## Which of the films with (100) faces that contain germanium has the wanted work function

Target: a work function of 4.422 eV, within 0.060 eV. The candidates are 13 films with (100) faces that contain germanium. We run PBE calculations in Quantum ESPRESSO, one crystal after another. Earlier calculations cover the mean nearest-neighbour distance of each candidate. The values are collected in this table.

| candidate | crystal structure | film | mean nearest-neighbour distance (Å) |
|---|---|---|---|
| CoNiSiGe(100) | P2_1 | 13.7 Å | 2.34 |
| Si5Ge3C2(100) | I-4m2 | 7.1 Å | 2.10 |
| WMoSi2Ge2(100) | – | 8 Å, Ge at the surface | 2.59 |
| Si5Ge2C(100) | I-4 | 7.9 Å | 2.14 |
| HfWMoSi2Ge(100) | – | 8 Å, Hf at the surface | 2.65 |
| Pt6Si3GeSn2(100) | – | 8 Å, Sn at the surface | 2.49 |
| Pt2SiGe(100) | Pmma | 7.5 Å | 2.47 |
| NiPtGe2(100) | Pmn2_1 | 5.5 Å | 2.40 |
| YNi2Ge2(100) | I4/mmm | 4.1 Å | 2.40 |
| Zr2Si3Ge(100) | C2 | 9.0 Å | 2.62 |
| NiPdGe(100) | P4/nmm | 9.1 Å | 2.41 |
| NiGe(100) | Pnma | 5.4 Å | 2.36 |
| Y2AlGe2Sn(100) | C2/m | 10.4 Å | 2.86 |

We pick candidates using earlier results for films with (100) faces that contain germanium. In that group, a larger mean nearest-neighbour distance mostly means a smaller work function. The search begins with HfWMoSi2Ge(100), which gives 3.179 eV. The result is below the target. The next candidate should have a smaller mean nearest-neighbour distance. We take Si5Ge2C(100), whose mean nearest-neighbour distance is 2.14 Å, and get 4.650 eV. Since the value is too high, we look for a larger mean nearest-neighbour distance. NiGe(100) has 2.36 Å. It gives 4.449 eV. This is the crystal the search was after. It took three runs to find it.